Screening crystals of space group C2/m that contain rhodium for a target maximum atomic spin moment

The question is which of 9 crystals of space group C2/m that contain rhodium has a maximum atomic spin moment of 1.751 μB, within 0.040 μB. I calculate the maximum atomic spin moment for one candidate at a time with PBEsol in the unnamed plane-wave code. Earlier calculations give the following mean nearest-neighbour distance for the candidates.

```
candidate	mean nearest-neighbour distance (Å)
CoRhIr2	2.612
CoRh	2.529
CoPd2Rh	2.647
FeRh2S4	2.287
CoPt2Rh	2.658
CoNi2Rh	2.484
Al2CoRh	2.493
MnRhSb6	2.583
CoAu2Rh	2.703
```

Guide for the search: among crystals of space group C2/m that contain rhodium, earlier results show that a larger mean nearest-neighbour distance mostly comes with a larger maximum atomic spin moment.

I begin with MnRhSb6 and obtain a maximum atomic spin moment of 2.061 μB. The last value is too high. I continue with Al2CoRh, whose mean nearest-neighbour distance of 2.493 Å is smaller, and get 0.591 μB. A straight line through the last two results puts the target at a mean nearest-neighbour distance of about 2.564 Å. Among the remaining candidates, CoRh comes nearest (2.529 Å). It gives 1.763 μB. With this crystal the target is met, and I end the search after three runs.